# Selecting one of the crystals that contain lanthanum by its minimum direct gap

To find which of 10 crystals that contain lanthanum has a minimum direct gap of 1.0 eV within 0.2 eV, candidates are calculated one at a time with HSE06 in VASP. Before these calculations, the structures were relaxed with a different method, PBE.

The candidates and their known mean atomic mass are as follows:

```
candidate  structure  mean atomic mass (u)
LiLaTi2O6      I-42m                    34
LaTaO4         P-4m2                    64
CaLa2SnO6        R-3                    53
KLaHf2O6        Amm2                    63
LaY2ScO6          R3                    46
LaAgTeO         P3m1                    98
LaAgSeO         P3m1                    85
LaSc2SbO6        R32                    45
La2LuYO6        P3m1                    64
LaAgSO          P3m1                    74
```

For crystals that contain lanthanum, earlier results suggest that the minimum direct gap is mostly smaller where the mean atomic mass is higher. The choice of candidates follows this trend. The first candidate is CaLa2SnO6, with a minimum direct gap of 5.8 eV. The result is above the target. The next candidate, LaAgTeO, has a higher mean atomic mass of 98 u and gives 0.4 eV. The value falls short of the target. Next is LaAgSeO, which has a lower mean atomic mass (85 u), and it gives 0.9 eV. This crystal is the one that was looked for, so the search ends after three runs.